The question here is which biaxial strain in its plane sets the film height of TiTaTe2S2 (single layer) to 3.813 Å, within 0.006 Å, and we answer it with LDA calculations in VASP. The available settings are -2, -1, 0, +1 and +2 %, and no others.

The first run, at −2 %, gives 3.847 Å. A first result above the target at the outermost setting leaves only one direction open. The search therefore turns to 0 % and finds 3.777 Å. A straight line through the last two runs reaches the target at about −1.0 %. The nearest available setting is −1 %, and it gives 3.811 Å. This is close enough to the target of 3.813 Å, which ends the search after three runs.